Target formation energy for ScAlCl6 (R-3): search over share of Cl replaced by Br

For ScAlCl6 (R-3), the share of Cl replaced by Br giving a formation energy of -1.6259 eV/atom within 0.0200 eV/atom is located by calculations with PBE in Quantum ESPRESSO 7.5. Calculations are available only at the following settings: 0, 33.3, 66.7, 83.3 and 100 %.

A first calculation at 66.7 % gives -1.5146 eV/atom. Being too high, and with the direction not yet known from one run, the result calls for a second run at 100 %. This gives -1.4013 eV/atom. From a straight line through the two latest runs, the target lies at about 34 %. The nearest setting available is 33.3 %. It gives -1.6345 eV/atom. This lies within the tolerance of the target value, and the search ends here.